Which of the crystals of space group Pm reaches the wanted maximum zone-centre phonon frequency without LO shift

This search goes through 13 crystals of space group Pm until one reaches a maximum zone-centre phonon frequency without LO shift of 413 cm⁻¹ within 20 cm⁻¹. Calculations use PET-OMat-S+D3(BJ) in UPET, one candidate at a time. The table lists the bulk modulus of each candidate, taken from earlier calculations.

| candidate | bulk modulus (GPa) |
|---|---|
| Zn3HgSeS3 | 65.6 |
| CdCu4HgSi2Se8 | 67.2 |
| Si5SnN8 | 169.2 |
| InBi2SbTe6 | 39.8 |
| Mg3HgSeS3 | 55.4 |
| YAlGa2N4 | 152.2 |
| Mo4Te3SeS4 | 50.6 |
| Cd4TeSe2S | 48.7 |
| HfPtSe2S2 | 42.5 |
| GeSnSe2S2 | 38.3 |
| Sb4Te3Se3 | 27.4 |
| Zn3HgSe4 | 57.9 |
| In4SbAsP2 | 53.2 |

Earlier results for crystals of space group Pm show that those with a higher bulk modulus mostly have a higher maximum zone-centre phonon frequency without LO shift. This guides the choice of the next candidate.

The search begins with Zn3HgSeS3, whose maximum zone-centre phonon frequency without LO shift is 315 cm⁻¹. Since the value is too low, we choose CdCu4HgSi2Se8, whose bulk modulus is higher at 67.2 GPa. The result is 408 cm⁻¹. The search therefore ends here, with this crystal as the one sought.